A worked example: biaxial strain in the (10-10) plane and the maximum zone-centre phonon frequency without LO shift of Al2SbAs (R3m)

Here we search for one setting. What biaxial strain in the (10-10) plane brings the maximum zone-centre phonon frequency without LO shift of Al2SbAs (R3m) to 307.91 cm⁻¹? We accept any result within 0.90 cm⁻¹. The runs use SevenNet with SevenNet-0. The available settings are 0, +0.8, +1.6 and +2.4 %. No values in between can be computed here.

Run one, at 0 %, gives 313.47 cm⁻¹. The first run sat at the edge of the available settings. Its result was too high, so every remaining candidate lies on one side. We try +1.6 % and get 300.37 cm⁻¹. From a straight line through the last two results, we expect the target near +0.68 %. The nearest setting on offer is +0.8 %. There we get 307.61 cm⁻¹. This is close enough to the target of 307.91 cm⁻¹. We stop here.

Here is the full list of runs. The order is the order of calculation.

| strain (%) | max. phonon at Γ, no LO shift (cm⁻¹) |
|---|---|
| 0 | 313.47 |
| 1.6 | 300.37 |
| 0.8 | 307.61 |